Among 11 crystals that contain nitrogen, a crystal with a shear modulus of 53 GPa, within 4 GPa, was sought by calculating the shear modulus of one candidate after another with PET-MAD-S 1.6 in UPET.

For each candidate, the formation energy had already been calculated. These values are as follows.

```
candidate     structure  formation energy (eV/atom)
AlGa2In3AsN5       P3m1                      −0.296
Zr2Hf3N5           R-3m                      −1.939
AlSbPN              R3m                      −0.009
Cu2SeC2SN2           Pm                       0.152
ZrSiN2           P4/mmm                      −0.678
InN           NiAs type                       0.233
Y2Sc3Al2InN8         Pm                      −1.574
GaInAsN              Cm                      −0.128
RbReN2F2           C2/c                      −1.275
GaInSbN             R3m                       0.018
Zr2TiNbN4          Cmmm                      −1.722
```

For crystals that contain nitrogen, earlier calculations indicate that the shear modulus is mostly lower where the formation energy is higher. The search made use of this. Starting with ZrSiN2, the calculation gives a shear modulus of 99 GPa. This is too high, so a crystal with a higher formation energy is taken next: Cu2SeC2SN2, with a formation energy of 0.152 eV/atom. It gives 16 GPa. According to a linear estimate, the target corresponds to a formation energy of about −0.218 eV/atom. The candidate closest to this among those left is AlGa2In3AsN5 (−0.296 eV/atom), with a result of 54 GPa. Its result meets the target of 53 GPa within the tolerance, which identifies it as the crystal sought.